For P (single layer) I looked for the strain along a shortest lattice vector under uniaxial stress that gives a maximum zone-centre phonon frequency without LO shift of 465.88 cm⁻¹, accepting a deviation of up to 0.80 cm⁻¹. The calculations were done with PET-OMat-S in UPET 0.3.1. Only the following settings can be run: -0.8, 0, +0.8 and +1.6 %.

Starting point: 0 %, with a result of 461.13 cm⁻¹.
This is below the target, but one run alone does not show the trend. The second run, at +0.8 %, gives 455.99 cm⁻¹.
From the last two runs, a linear estimate points to about -0.74 %, so I chose -0.8 % as the nearest available setting. It gives 466.11 cm⁻¹.
This is close enough to the target of 465.88 cm⁻¹, and the search ends after three runs.